For SnPb4Te3S2 (C2/m), which biaxial strain in the (001) plane brings the strain normal to the plane to 0.3 %, within 0.1 %? We calculate it with LDA, using SIESTA 5.4.2. The available runs are at -1, -0.5, +0.5 and +1 % only.

At -1 % the result is 0.7 %.

The current value is too high, and a crystal that is stretched in a plane usually gets thinner across it. So the next run uses +0.5 %. The result is -0.3 %.

Fit a straight line to the last two results and the target lands at roughly -0.40 %. At -0.5 %, the nearest setting, we get 0.3 %.

This is close enough to 0.3 %, within the tolerance. The search ends after three runs.